## Biaxial strain in the (0001) plane as a control of the volume per atom in TaNbN2 (P-3m1)

This section locates, by PET-OMAD-S calculations in UPET, the biaxial strain in the (0001) plane for which the volume per atom of TaNbN2 (P-3m1) equals 10.1 Å³ within 0.1 Å³. Calculations are available only at -2.4, -1.2, 0, +1.2 and +2.4 %.

Starting at 0 %, we obtain 10.4 Å³. It is known that stretching a crystal usually gives it more volume. As the result was too high, the search moved to −1.2 % and obtained 10.3 Å³.

A straight line through the two most recent points meets the target near −3.6 %. The run at −2.4 %, the nearest possible setting, yields 10.1 Å³. The target of 10.1 Å³ is thus met within the tolerance, and the search stops here.